For Sb4Te5Se (single layer), we search for the biaxial strain in its plane that gives a mean nearest-neighbour distance of 3.0046 Å, within 0.0010 Å. Each run uses PET-MAD-S 1.6 in UPET 0.3.1. We can run the calculations only at 0, +0.5, +1 and +2 %.

At +0.5 %, the first calculation yields 3.0104 Å. So far the result is too high. We know that stretching a crystal usually moves its atoms apart, so the next run uses 0 % and gives 3.0049 Å. That is within the tolerance, so no further runs are needed.